# Finding the thickness of a film with (010) faces that gives FeCoB2 (Amm2) a chosen surface energy

For FeCoB2 (Amm2), we search for the thickness of a film with (010) faces that brings the surface energy to 2.980 J/m², allowing a deviation of 0.010 J/m². All runs use SevenNet-l3i5 in SevenNet. Only the following settings are available for runs: 4.3, 5.7, 7.2 and 8.6 Å.

A first calculation at 8.6 Å yields 2.711 J/m².

An initial calculation at the limit of the range gave a value below the target. Only settings in one direction are therefore left, and 7.2 Å follows with 2.719 J/m².

Not far enough yet. The next setting along the same direction is 4.3 Å, and it gives 2.984 J/m².

Since this is within the tolerance, the search is finished after three runs.

The following table gathers each run mentioned above, arranged in the order in which it was made.

| thickness (Å) | surface energy (J/m²) |
|---|---|
| 8.6 | 2.711 |
| 7.2 | 2.719 |
| 4.3 | 2.984 |